At which strain along [110] under uniaxial stress does the volume per atom of InCuSe2 (I-42d) come to 25.47 Å³, within 0.01 Å³? We answer this with PBE calculations in VASP. Calculations are only available at the following settings: 0, +0.75, +1.5 and +2.25 %.

We start at +2.25 %, which gives 25.68 Å³. So far the result is too high. We know that stretching a crystal usually gives it more volume, and that points the search toward +1.5 %. The run with +1.5 % gave 25.61 Å³.

Following a straight line through the last two runs, the target falls at about 0.00 %. So the next run is at 0 %, the nearest available setting, giving 25.47 Å³. That is inside the tolerance for a target of 25.47 Å³, so we stop after three runs.